## Screening crystals of four elements by band gap

Among 10 crystals of four elements, which one reaches a band gap of 1.714 eV, within 0.200 eV? Calculations with r2SCAN in GPAW go through them one at a time.

Already known for all candidates is the mean atomic mass, listed below.

```
candidate,structure,mean atomic mass (u)
ZnCdHg2S4,P-42m,88
Ba3Nb2SnO9,P6_3/mmc,57
CsRbSr2Cl6,Amm2,61
Mg2GeSnO6,Cc,34
LaTiNO2,I2_12_12_1,47
LuTa2AlO8,P2,58
Ba2YInSe5,Cmc2_1,97
In4SbP2N,P-4m2,82
Ti3Cu5IrW,Amm2,84
Pd2Pt4Si2Ge,Immm,125
```

For crystals of four elements, earlier data suggest the mean atomic mass and the band gap mostly move in opposite directions: a higher mean atomic mass usually means a smaller band gap. This steers the search. We start with CsRbSr2Cl6. Its band gap comes out at 6.015 eV. That is too high, so a crystal with a higher mean atomic mass is next: Pd2Pt4Si2Ge, whose mean atomic mass is 125 u. It gives 0.000 eV. Using a linear estimate, a mean atomic mass of about 107 u should hit the target. The best match left is Ba2YInSe5, with 97 u, and its result is 1.620 eV. That matches 1.714 eV closely enough, so this crystal is the one.